# Biaxial strain in the (001) plane and the volume per atom of SiGe2 (I-4m2)

We seek the biaxial strain in the (001) plane at which SiGe2 (I-4m2) has a volume per atom of 21.84 Å³, within 0.04 Å³. The answer comes from LDA calculations in VASP. We can compute results at -1, 0, +1 and +2 %, and at no other setting.

First, a run at 0 %. It gives 21.58 Å³. A value that is too low calls for a change of setting. Since stretching a crystal usually gives it more volume, the change went toward +2 %. This gave 22.09 Å³. By a linear estimate from the last two runs, the target lies near +1.0 %. The closest setting is +1 %. Its result is 21.84 Å³. This meets the target of 21.84 Å³ within the tolerance. The search ends after three runs.